## Finding the biaxial strain in the (0001) plane that gives Bi2TeI (R-3m) a wanted volume per atom

For Bi2TeI (R-3m), we search for the biaxial strain in the (0001) plane that yields a volume per atom of 37.80 Å³, allowing a deviation of 0.04 Å³. Each trial is a calculation with r2SCAN+D3(BJ) in VASP. The settings available for the runs are limited to -2.4, -1.6, -0.8 and 0 %.

The search opens with a run at 0 %, and the result is 38.28 Å³.

The result up to this point is too high. It is known that stretching a crystal usually gives it more volume, so the setting has to be shifted accordingly, and with -0.8 % the calculation gives 38.06 Å³.

From the last two points, a straight line hits the target at about -1.75 %. Running at -1.6 %, as close as the settings allow, yields 37.81 Å³.

With this result inside the tolerance, the search stops, having taken three runs in total.